Using r2SCAN in VASP, the defect formation energy is calculated for one candidate after another, in order to find which of 12 point defects in crystals that contain nitrogen reaches -2.351 eV within 0.400 eV. Earlier calculations give the following values of outward shift of the neighbours for the candidates.

```
candidate   crystal structure                                               defect  mean outward shift of neighbours (Å)
Si2GeN4                P2_1/m                         Ge vacancy, cell of 27 atoms                                 0.081
Hf5CN4                   R-3m            N vacancy (site 1 of 2), cell of 29 atoms                                 0.044
Sc5Al3N8                 C2/m           Al vacancy (site 2 of 2), cell of 31 atoms                                 0.149
GaAl3N4                  P3m1            N vacancy (site 4 of 4), cell of 31 atoms                                -0.032
ScAlN2                 P4/mmm  N vacancy (next to 2 Al and 4 Sc), cell of 31 atoms                                 0.055
TiMoN2                  P-3m1                  Ti-on-Mo antisite, cell of 36 atoms                                -0.028
Ga2AsN                    R3m                  Ga-on-As antisite, cell of 28 atoms                                -0.020
Sc2AlIn2N5               C2/m                  Al-on-In antisite, cell of 30 atoms                                -0.084
TaBiSN2                 P-6m2            S vacancy (6-fold site), cell of 29 atoms                                -0.014
AlIn5N6                  P3m1    Al-on-In antisite (site 4 of 5), cell of 36 atoms                                -0.217
Ti2NbCN2                 P3m1           Ti vacancy (next to 6 N), cell of 23 atoms                                 0.093
AlGaPN                   P3m1                          N vacancy, cell of 35 atoms                                 0.032
```

Among point defects in crystals that contain nitrogen, a larger outward shift of the neighbours has in earlier results mostly gone with a higher defect formation energy, and the search is guided accordingly.

The first candidate is the Al-on-In antisite in AlIn5N6, whose defect formation energy comes out as -2.897 eV.

The result lies below the target. The next choice is therefore the Al-on-In antisite in Sc2AlIn2N5, whose outward shift of the neighbours of -0.084 Å is larger. Its result is -2.482 eV.

As this agrees with the target value of -2.351 eV within the tolerance, this crystal is the one sought.